CoSi2 (fluorite): the biaxial strain in the (001) plane that gives a chosen minimum optical phonon frequency

The minimum optical phonon frequency of CoSi2 (fluorite) should reach 314 cm⁻¹ within 1 cm⁻¹. The biaxial strain in the (001) plane is varied to find the point. Method: r2SCAN, program: GPAW. The available settings are -3, -2, -1 and 0 %. No others can be run.

Starting point: 0 %. Result: 339 cm⁻¹. An extreme setting was used for the first run. The value it gave was too high. The search can only move one way from there. -1 % came next. It gave 330 cm⁻¹. Drawing a straight line through the two latest runs points to about -2.8 %. So the next run is at -3 %, which gives 314 cm⁻¹. This is within the tolerance. The search ends here.